The aim is to find the share of Ga replaced by In at which AlGa3P4 (Amm2) has a volume per atom of 20.285 Å³, to within 0.200 Å³. Calculations were carried out with PET-OMAD-S in UPET. Only the following settings can be computed: 0, 33.3, 66.7 and 100 %.

The value obtained at 66.7 %, the starting point, is 22.719 Å³. As the value exceeds the target and the direction is not yet known, the next run is placed at 0 %. It gives 20.200 Å³. This agrees with the target of 20.285 Å³ within the tolerance, and the search ends after two runs. If the results are interpolated, the exact value of 20.285 Å³ is expected at about 2.3 %.